For CoCl2 (single layer), runs with PBE in GPAW 26.7.0 search for the biaxial strain in its plane that brings the film height to 2.547 Å, within 0.006 Å. Runs are possible only at 0, +1.2, +2.4 and +3.6 %.

With +2.4 % as the starting point, the value is 2.579 Å. Since the value is too high and a single run cannot tell the direction, 0 % is tried next, giving 2.655 Å.

A straight line through the last two runs reaches the target at about +3.4 %. The nearest available setting, +3.6 %, gives 2.543 Å. The target of 2.547 Å is met within the tolerance, and the search is complete after three runs.